Which biaxial strain in the (001) plane brings the in-plane stress of Nb2Re2TeSe7 (Pm) to 4.844 GPa, within 0.600 GPa, was established by successive PBE+D3(BJ) calculations with VASP. Calculations are available only at -3, -1.5, +1.5 and +3 %, so the search is confined to these settings.

The value obtained at -3 %, the starting point, is -6.207 GPa. Because more stretching needs more tensile stress, a result that is too low points to the side of the range where -1.5 % lies, and the run at that setting gave -3.044 GPa. Continuing in the same direction, the calculation at +1.5 % gives 2.675 GPa. According to a linear estimate from the last two runs, the target lies near +2.6 %. At +3 %, the nearest setting available, the calculation yields 4.987 GPa. This lies within the tolerance, and the search ended there.